The aim is to find, among 11 crystals of space group Cm, a crystal whose longitudinal speed of sound is 8.15 km/s, to within 0.20 km/s. Candidates are calculated one after the other using PBEsol in VASP 6.6.1. Here are the candidates together with their volume per atom, as found in earlier calculations.

\begin{tabular}{lr}
\hline
candidate & volume per atom (Å³) \\
\hline
Cd4SeS3 & 25.640 \\
Sn3TeSeS & 26.878 \\
Na2MgSnSe3S & 28.591 \\
MgZnCd2Te4 & 32.449 \\
ScAl2GaN4 & 11.606 \\
YSc4InN6 & 11.953 \\
AlGa2SbP2 & 22.748 \\
Ga5InSb3As3 & 26.436 \\
Al2GaIn2P5 & 22.215 \\
AlGaIn2As3P & 24.669 \\
Zn3CdO4 & 12.869 \\
\hline
\end{tabular}

The choice here is guided by earlier results for crystals of space group Cm, where a larger volume per atom has mostly come with a lower longitudinal speed of sound.

1. A first calculation for Ga5InSb3As3 yields a longitudinal speed of sound of 4.24 km/s.
2. To bring the value up, a crystal with a smaller volume per atom is needed. ScAl2GaN4, with a volume per atom of 11.606 Å³, gives 8.41 km/s.
3. Drawing a straight line through the two latest results, the target should lie near a volume per atom of 12.531 Å³. The closest remaining candidate is Zn3CdO4 (12.869 Å³), which yields 5.32 km/s.
4. From a straight line through the last two points, the target corresponds to a volume per atom of roughly 11.712 Å³. Among the remaining crystals, YSc4InN6 with 11.953 Å³ comes closest. It gives 8.28 km/s.

That matches 8.15 km/s within the tolerance, so this crystal is the one sought, found after four runs.